### Search for the pressure that gives Si (P6_3/mmc) a target band gap

At which pressure does Si (P6_3/mmc) have a band gap of 0.35 eV? A deviation of up to 0.01 eV is accepted. The search uses PBE calculations run in GPAW 26.7.0. The geometries come from a prior relaxation with PBEsol. No runs can be made at settings other than 0, 2, 4 and 8 GPa.

Run 1: 0 GPa. Result: 0.52 eV. The first run used a setting at one end of the range. Its result was too high. Only settings on one side now remain. The next run uses 4 GPa. It gives 0.43 eV. Drawing a straight line through the last two runs puts the target at about 7.6 GPa. The run is made at 8 GPa, as close as possible. It gives 0.35 eV. The target of 0.35 eV is met within the tolerance. The search stops here.